At which strain along [001] under uniaxial stress does the density of Zr3Ti4N7 (C2/m) reach 6.39 g/cm³, within 0.01 g/cm³? I answer this question with PET-OMAD-S calculations in UPET. The settings at which I am able to carry out runs are -1.6, -0.8, 0, +0.8 and +1.6 %.

I start with a run at -0.8 % and obtain 6.44 g/cm³.

My result is too high at this point. Since stretching a crystal usually lowers its density, the next setting should be +0.8 %. It gives 6.39 g/cm³.

This result lies within the tolerance of the target value, so no further run is needed.